At which pressure does the minimum direct gap of Al3GaIn2N6 (P3m1) come to 1.10 eV, within 0.01 eV? Calculations with PBE in the unnamed code are used to answer this. No runs can be made at settings other than 0, 2.5, 5 and 10 GPa.

A first run at 0 GPa yields 1.02 eV.

Starting from an extreme setting gave a value that is too low. That leaves settings on one side only, and the next run, with 5 GPa, gives 1.11 eV.

The value falls inside the tolerance, which ends the search.

The exact target of 1.10 eV lies at about 4.44 GPa when interpolated between the runs.